Calculations with LDA in FLEUR MaX-R8.1 serve to establish the number of layers at which CdCl2 (R-3m) attains a minimum direct gap of 3.44 eV, within 0.02 eV. Structural relaxation preceded the calculations and was carried out with PBE+D3(BJ). The available runs are restricted to the settings 1, 2, 3 and 4 layers.

A first calculation at 3 layers gives 3.34 eV.

As the value is too low and its dependence on the setting is not yet known, the next run is placed at 4 layers. It gives 3.29 eV.

The last step led away from the target, so the search turns to the other side, at 2 layers, which yields 3.44 eV.

This lies within the tolerance, and the search is complete after three runs.